The task is to find the biaxial strain in the (001) plane at which Co10B4TeC (I422) has a volume per atom of 9.044 Å³, to within 0.010 Å³. The calculations use MACE-MPA-0 in MACE 0.3.16. Only the following settings are available for runs: -3, -2, -1 and 0 %.

At -1 %, the starting point, the result is 9.201 Å³.

At this stage the value is too high. Physics helps with the next step: stretching a crystal usually gives it more volume. We therefore choose -2 %, which gives 9.116 Å³.

From a straight line through the last two points we estimate -2.8 %. The closest setting available is -3 %, giving 9.040 Å³.

We have reached the target of 9.044 Å³ within the tolerance, which ends the search.